Solution: choosing the share of Hf replaced by Sn that gives ZrHf3Se8 (single layer) its wanted lattice parameter a

Question: which share of Hf replaced by Sn gives ZrHf3Se8 (single layer) a lattice parameter a of 7.59 Å, within 0.01 Å? It is answered by runs with PBEsol in VASP. Only the following settings are available: 0, 33.3, 66.7 and 100 %.

Run one is made at 66.7 % and gives 7.54 Å. One run cannot tell which way raises the value, so the next is at 100 %. It gives 7.59 Å. Here the result meets the target of 7.59 Å within the tolerance, and the search is finished.